The surface energy of films with (11-20) faces: a targeted search

Among 8 films with (11-20) faces, a crystal is sought whose surface energy equals 0.43 J/m² to within 0.08 J/m². Candidates are calculated one after the other with PET-OMat-S in UPET.

Earlier calculations provide the mean nearest-neighbour distance for each candidate, as given in the following table.

| candidate | crystal structure | film | mean nearest-neighbour distance (Å) |
|---|---|---|---|
| HfWN2(11-20) | P-6m2 | 4.4 Å | 2.095 |
| MnNiTe2(11-20) | R-3m | 7.6 Å | 2.603 |
| Sc2TaNbN4(11-20) | P-6m2 | 6.2 Å | 2.078 |
| MnCdS2(11-20) | R3m | 8.2 Å | 2.404 |
| GaAlN2(11-20) | R-3m | 8.8 Å | 1.972 |
| GaAlAs2(11-20) | R3m | 4.0 Å | 2.423 |
| NbWCN(11-20) | P3m1 | 7.3 Å | 2.113 |
| YTaBe2Si2(11-20) | P-3m1 | 5.6 Å | 2.396 |

Within films with (11-20) faces, earlier results show a lower surface energy mostly accompanying a larger mean nearest-neighbour distance, which guides the selection.

Starting with GaAlAs2(11-20), the calculation gives a surface energy of 0.52 J/m². With the value too high, MnNiTe2(11-20) is chosen next for its larger mean nearest-neighbour distance of 2.603 Å. Its result is 0.43 J/m². This crystal is therefore the one sought, and the search ends.